Calculations with r2SCAN in the unnamed code determine which biaxial strain in the (10-10) plane brings the maximum zone-centre phonon frequency without LO shift of Al3SbAs2 (P3m1) to 370 cm⁻¹, within 1 cm⁻¹. The settings at which a run can be performed are 0, +0.5, +1 and +1.5 %, and no intermediate values are available.

A first calculation at 0 % gives 374 cm⁻¹. The first run used the outermost setting and gave a value that is too high. Only settings on one side remain, so the next run uses +0.5 %. It gives 370 cm⁻¹. This meets the target of 370 cm⁻¹ within the tolerance, and the search is complete after two runs.